We search 15 crystals with the half-Heusler structure for a crystal with a Debye temperature of 357.72 K, accepting deviations up to 20.00 K. Each candidate is calculated separately with PBE in Quantum ESPRESSO.

The following table lists the mean atomic mass of each candidate, which is already known.

```
candidate  mean atomic mass (u)
HfPtGe                      149
HfNiGe                      103
ZrPtGe                      120
YPdBi                       135
TiNiGe                       60
VCoSi                        46
YNiBi                       119
NaBeAs                       36
LiZnN                        29
YPtBi                       164
MnPtSb                      124
YAuSn                       135
TaFeSb                      120
TiNiSi                       45
ZrCoP                        60
```

In earlier results for crystals with the half-Heusler structure, those with a higher mean atomic mass have mostly shown a lower Debye temperature, and the selection of candidates relies on this.

1. As the first candidate we take ZrPtGe. Its Debye temperature comes out at 301.17 K.
2. Because the last result is too low, we move to HfNiGe, whose mean atomic mass of 103 u is lower. The calculation yields 366.12 K.

With 366.12 K, HfNiGe satisfies the target of 357.72 K, and the search ends after two runs.